Using LDA as run in SIESTA 5.4.2, calculations are performed for Al3GaO6 (R-3) at several values of the biaxial strain in the (0001) plane until its band gap lies within 0.04 eV of 4.71 eV. For this question, the available settings are -1, 0, +1 and +2 %. Runs at any setting in between cannot be made.

The search begins at 0 %, where the result is 4.96 eV.

The result so far is too high, but with only one point the direction of change is not yet known. A second run at −1 % gives 5.16 eV.

The last two runs define a straight line that crosses the target at about +1.2 %. Of the available settings, +1 % is closest, and it yields 4.71 eV.

This is within the tolerance, and the search ends here after three runs.